At what biaxial strain in the (0001) plane does Mo4Se7S (P3m1) reach a band gap of 1.033 eV, within 0.006 eV? I worked it out with HSE06@PBE calculations in GPAW. The crystal structures come from a prior PBE+D3(BJ) relaxation. My runs are limited to -1.6, -0.8, 0, +0.8 and +1.6 %, with nothing in between.

At +0.8 % the first calculation gives 1.016 eV. This is below the target, but one run isn't enough to know where to go, so the second run was at 0 %, giving 1.032 eV. That falls inside the tolerance, and the search took two runs in total.